The strain normal to the plane of GaCuSeS (Cc) should reach −0.7 % within 0.1 %. The biaxial strain in the (100) plane is varied to find the point. Method: RPBE, program: SIESTA. The available settings are -2.4, -1.2, +1.2 and +2.4 %. No others can be run.

Run 1, at −1.2 %: 0.8 %. The result is too high. From physics, a crystal that is stretched in a plane usually gets thinner across it. That points to +1.2 % as the next setting. +1.2 % gives −0.7 %. This is within the tolerance. The search ends here.